The question for GaN (zinc blende) is at which strain along [110] under uniaxial stress its transverse strain reaches 0.43 %, within 0.04 %. We are answering it with Stillinger-Weber calculations in LAMMPS 22 Jul 2025. The available settings are -1.6, -0.8, +0.8 and +1.6 %, and nothing in between can be run.

At +0.8 %, the starting point, the result is −0.22 %.

Our current value is too low, and a crystal that is stretched in one direction usually shrinks across it. That tells us which side to search, so the next setting was −1.6 %, giving 0.44 %.

We are now within the tolerance of the target, so no further runs are needed. In total the search took two runs.

If we interpolate between the runs, a value of exactly 0.43 % corresponds to about −1.564 %.